# Screening crystals of two elements for a given band gap

The task is to find, among 12 crystals of two elements, a crystal with a band gap of 6.0 eV, within 0.2 eV. We calculate the band gap for one candidate after another, with PBE0@PBE in GPAW. The crystal structures used here had been relaxed beforehand with r2SCAN.

The table below lists the mean atomic mass of each candidate, which is already known.

```
candidate	structure	mean atomic mass (u)
SiGe	P-3m1	50.36
MgTe	rock salt	75.95
Li3Sb	Fm-3m	35.65
Nb2O5	P2/m	37.97
InP	zinc blende	72.90
SiO2	P6_222	20.03
AlSb	zinc blende	74.37
CdTe	wurtzite	120.00
GeO2	I-42d	34.88
Nb2O5	Pmmn	37.97
NaN3	R-3m	16.25
SrTe	rock salt	107.61
```

For crystals of two elements, earlier results suggest a simple trend: the mean atomic mass and the band gap tend to move in opposite directions, so a higher mean atomic mass mostly means a smaller band gap. We let this trend guide the search.

1. Our starting candidate is Li3Sb. Its band gap turns out to be 1.8 eV.
2. This is too low, so we turn to a crystal with a lower mean atomic mass: NaN3, whose mean atomic mass is 16.25 u. It gives 6.1 eV.

Since this falls within the tolerance, this crystal is the answer, found after two runs.